Which of these 11 crystals of four elements has a Young's modulus of 163.21 GPa, within 3.00 GPa? To find out, we calculate the Young's modulus candidate by candidate, with SevenNet-l3i5 in SevenNet 0.13.0. For reference, we list the formation energy of each candidate. These values come from earlier calculations.

```
candidate             formation energy (eV/atom)
LiIn3P2Te2 (P-4m2)                         -0.44
BaZr2PbO6 (Amm2)                           -2.82
La2TaNbO8 (C2)                             -3.18
HfZnIn2O6 (R-3)                            -2.02
MnIn4Ni8Re3 (Pm-3m)                         0.18
LuYSi2O7 (C2)                              -3.25
Mg2HfTiO6 (P4/mmm)                         -2.54
CaZrCu2Sn2 (R3m)                           -0.41
HfTa3Mn2Sb2 (Pm)                           -0.06
GaInCu2O5 (P6_3/mmc)                       -1.11
SrCaRu2O6 (P4/mmm)                         -1.69
```

The choice is guided by what earlier results show for crystals of four elements. Within this group, a higher formation energy mostly comes with a lower Young's modulus.

The calculation for La2TaNbO8 comes first and gives 121.80 GPa.

That lies below the target, so we look for a lower formation energy. The choice is LuYSi2O7, whose formation energy is -3.25 eV/atom, and the result is 163.09 GPa.

With this, the target of 163.21 GPa is met, and the search among the crystals ends.